The transverse strain of Hf3N2 (R-3m) was to be brought to −0.473 %, within 0.050 %, by choice of the strain along [0001] under uniaxial stress. The runs used PBE in VASP. No runs were possible between or beyond the listed settings, which were -2, -1, +1 and +2 %.

The run at +1 % came first and gave −0.239 %.

The result up to this point was too high, and a crystal that is stretched in one direction usually shrinks across it. The search therefore went on with +2 %, which gave −0.464 %.

The result fell within the tolerance, and no further runs were needed.